# Finding a crystal with a set band gap among crystals that contain gallium

Of 13 crystals that contain gallium, we looked for one with a band gap of 1.89 eV to within 0.09 eV, calculating the band gap with LAK in VASP 6.6.1 for one candidate at a time. Before these calculations, the crystal structures were relaxed with r2SCAN. The table gives the mean atomic mass of each candidate, known in advance.

| candidate | mean atomic mass (u) |
|---|---|
| Ta4GaTe4Se4 (F-43m) | 125 |
| Sr3Ga2O6 (I4/mmm) | 45 |
| Nb3Ga (Pm-3n) | 87 |
| Ga3B2SbAs3N3 (P31m) | 52 |
| GaIr2Ge (Pmc2_1) | 132 |
| GaIn3As4 (R3m) | 89 |
| GaAgTe2 (P-42_1m) | 108 |
| AlGa3As2N2 (Cmm2) | 52 |
| ScAl2Ga3N6 (P-4m2) | 33 |
| KGaTe2 (I-42d) | 91 |
| Al4GaP5 (Imm2) | 33 |
| GaAs (zinc blende) | 72 |
| Ga5SbAs3P (R3m) | 73 |

Among crystals that contain gallium, earlier results had shown that the band gap was mostly smaller where the mean atomic mass was higher. We used this to pick candidates.

We started with GaIn3As4, which gave 0.39 eV.

To bring the value up, we picked Sr3Ga2O6, with a lower mean atomic mass of 45 u, and obtained 1.94 eV.

This was the crystal the search had been looking for, found after two runs.